For NaGaSi2O6 (C2/c), the strain along [100] under uniaxial stress was sought at which the minimum direct gap equalled 4.188 eV to within 0.007 eV. All runs used PBE in Quantum ESPRESSO. Runs were possible only at 0, +0.75, +1.5 and +2.25 %.

At 0 %, the initial run yielded 4.277 eV. Since the first run was already at the limit of the range and gave too high a value, the remaining settings all lay in one direction. +0.75 % was selected next. Result: 4.231 eV. The last two runs, joined by a straight line, indicated about +1.45 %. At +1.5 %, the closest available, the result was 4.185 eV. This satisfied the target value, 4.188 eV, within the tolerance. The search was stopped after three runs.